WMoO4 (P-6m2): the strain along [1-100] under uniaxial stress needed for a target uniaxial stress

Calculations with PBE+D3(BJ) in VASP determine at which strain along [1-100] under uniaxial stress the uniaxial stress of WMoO4 (P-6m2) reaches 4.5 GPa, to within 0.4 GPa. Only the settings -1, -0.5, +0.5 and +1 % can be computed.

A first calculation at +0.5 % returns 2.2 GPa.

So far the result is too low. Because more stretching needs more tensile stress, the search moves to +1 %. The result there is 4.3 GPa.

At +1 %, the value of 4.3 GPa meets the target of 4.5 GPa. The search took two runs.